We want to find the share of Sb replaced by P at which ScSb (rock salt) has a lattice parameter a of 5.4225 Å, to within 0.0300 Å, using PBEsol calculations in VASP 6.6.1. Calculations are available only at the following settings: 0, 25, 50, 75 and 100 %.

The first run, at 100 %, gives 5.2537 Å. The opening run was placed at the edge of the range of settings. Its result fell short of the target, which leaves only the settings on one side to explore. Moving to 50 % gives 5.5554 Å. The last two runs, joined by a straight line, suggest about 72 %. We therefore try 75 %, the nearest available setting, which gives 5.4107 Å. With that, the target is met within the tolerance, and the search ends.

For reference, all of the runs discussed so far are collected in the following table in the order in which they were made.

```
share replaced (%)   a (Å)
100                 5.2537
50                  5.5554
75                  5.4107
```